# Which share of N replaced by C gives HfN (rock salt) the wanted volume per atom

Finding the share of N replaced by C at which the volume per atom of HfN (rock salt) is 12.35 Å³, within 0.04 Å³, took several PBE calculations in the unnamed plane-wave code, which I describe below. I should add that I can only run the calculations at 0, 25, 50, 75 and 100 % and at nothing in between.

At 100 %, the first calculation came out at 12.58 Å³. With the first run at the very end of the range and its value too high, there was just one direction left to go. 50 % came next and gave 12.17 Å³. Drawing a straight line through the last two results puts the target at roughly 72 %. The closest setting I could use was 75 %, and there the result was 12.37 Å³. Since this lies within the tolerance, the search was complete after three runs.